The Young's modulus of crystals of space group Cm: a search for a target value

There are 11 crystals of space group Cm to choose from. The aim is a Young's modulus of 292.86 GPa, within 10.00 GPa. Candidates are calculated one after the other with PET-MAD-S 1.6 in UPET 0.3.1.

We begin with known results. Earlier calculations provide the mean nearest-neighbour distance of each candidate, as listed below.

```
candidate       mean nearest-neighbour distance (Å)
La2Ga3Ir2Sb3                                 2.6460
Zr4Si7Ge                                     2.5806
Mg2ZnCd2Hg3Te8                               2.7649
Ga6Sb3As2P                                   2.4802
Mg2Cd3Te3Se2                                 2.6836
TaWO3                                        2.0739
ZrTa2Nb3N6                                   2.1935
Zr2HfNb2N5                                   2.2068
Al4Cd2Se3S5                                  2.4765
AlGaInAs3                                    2.4812
GaInAsN                                      2.1525
```

The choice is guided by a trend. For crystals of space group Cm, those with a larger mean nearest-neighbour distance mostly show a lower Young's modulus.

A first calculation, for Mg2Cd3Te3Se2, gives a Young's modulus of 38.32 GPa. This is too low. The next candidate should have a smaller mean nearest-neighbour distance. We take Zr2HfNb2N5, with a mean nearest-neighbour distance of 2.2068 Å. It gives 291.00 GPa. The result matches the target of 292.86 GPa. This crystal is the one sought.